At which share of Pb replaced by Sr does PbF2 (fluorite) reach a density of 7.03 g/cm³, within 0.20 g/cm³? We settle this with PBEsol calculations done in VASP. The calculations can be done at 0, 25, 50, 75 and 100 % and at no other settings.

A first run at 50 % yields 6.21 g/cm³. Too low, and with one run we do not know in which direction to change the setting. The second run, at 25 %, gives 7.10 g/cm³. That result falls inside the tolerance, and the search ends after two runs.